There are 10 crystals of three elements to choose from, and the target is a band gap of 3.1 eV, within 0.1 eV. Each candidate gets its own PBEsol+SOC calculation in GPAW 26.7.0. The atoms sit where a prior relaxation with r2SCAN placed them. Already on hand for all candidates is the mean atomic mass, given below.

\begin{tabular}{lr}
\hline
candidate & mean atomic mass (u) \\
\hline
TaIrGe (half-Heusler) & 148.6 \\
TiSn3S8 (R-3m) & 55.0 \\
ZrWSi4 (P2) & 64.6 \\
SrCa2Te3 (P-3m1) & 91.8 \\
WMoN2 (Pmm2) & 77.0 \\
LiGaO2 (P6\_3/mmc) & 27.2 \\
BeGeN2 (I-42d) & 27.4 \\
GaAuO2 (P6\_3/mmc) & 74.7 \\
SrCa2S3 (P-3m1) & 44.0 \\
CsCaH3 (cubic perovskite) & 35.2 \\
\hline
\end{tabular}

Previous results offer a hint for crystals of three elements: where the mean atomic mass is higher, the band gap is mostly smaller.

Starting with TiSn3S8, the calculation gives 0.5 eV. Below the target, then. Next in line is BeGeN2, chosen for its lower mean atomic mass of 27.4 u, and it gives 3.1 eV. This is the crystal the search was looking for, found after two runs.